The question here is at which biaxial strain in the (001) plane the mean nearest-neighbour distance of Nb2W2Mo (I4/mmm) comes to 2.7448 Å, to within 0.0030 Å. Calculations with LDA in VASP 6.6.1 are used to find it. We are restricted here to a fixed set of settings, namely 0, +1.5, +3 and +4.5 %.

At 0 %, the first calculation yields 2.7261 Å.

We know that stretching a crystal usually moves its atoms apart. With the current value too low, this points to +3 % as the next setting, and the run there gives 2.7659 Å.

Fitting a straight line to the last two points, we expect the target at roughly +1.4 %. The closest available choice, +1.5 %, yields 2.7457 Å.

With this, the target of 2.7448 Å is met within the tolerance, and we stop.